Calculations with r2SCAN in VASP are used to identify which of 10 crystals that contain arsenic reaches a band gap of 1.1 eV, within 0.1 eV. The candidates are treated one at a time. As a guide, the following table gives the mean atomic mass of each crystal, already known.

```
candidate           mean atomic mass (u)
Al4GaSb2AsP2 (C2)                     56
HfAs (rock salt)                     127
AlIn5As6 (Cm)                         88
Al3Ga2As5 (I-4m2)                     60
SbAs2Te2S (P-3m1)                     93
InAsO3 (R3m)                          48
InAsO4 (Cmmm)                         42
AlIn3As2P2 (Pmm2)                     73
AlSbAs2 (P-4m2)                       75
YScAl2As4 (I4/mmm)                    61
```

In crystals that contain arsenic, as earlier calculations show, a higher mean atomic mass mostly coincides with a smaller band gap. The search takes this tendency as its guide.

Beginning with AlIn5As6, the band gap is found to be 0.4 eV. Since the value is too low, the next candidate should have a lower mean atomic mass. AlIn3As2P2, with 73 u, gives 1.0 eV. That matches the target of 1.1 eV, so this crystal is the one being looked for.